Au (fcc): the pressure needed for a target mean nearest-neighbour distance

At which pressure does the mean nearest-neighbour distance of Au (fcc) reach 2.8707 Å, within 0.0030 Å? PBEsol calculations in SIESTA 5.4.2 answer this. The accessible settings are limited to 0, 4, 8 and 16 GPa.

The first run, at 16 GPa, gives 2.8222 Å. The value so far is too low. Since pressure usually brings the atoms closer together, the next run uses 4 GPa, which gives 2.8700 Å. That result meets the target of 2.8707 Å within the tolerance. The search stops after two runs.